### Target c-axis lattice thermal conductivity at 300 K for LiSiBO4 (I-4) and the biaxial strain in the (001) plane that yields it

The c-axis lattice thermal conductivity at 300 K of LiSiBO4 (I-4) depends on the biaxial strain in the (001) plane. Which biaxial strain in the (001) plane gives 22 W/(m K), within 1 W/(m K)? PET-OMAD-S calculations in UPET 0.3.1 are used to find out. Runs are available only at -0.8, 0, +0.8 and +1.6 %.

At 0 %, the first run gives 19 W/(m K).

This is below the target. To find the direction, a second run is made at +1.6 %. It gives 14 W/(m K).

A straight line through the last two runs reaches the target at about -0.96 %. The nearest setting available is -0.8 %. It gives 22 W/(m K).

This meets the target of 22 W/(m K). No further runs.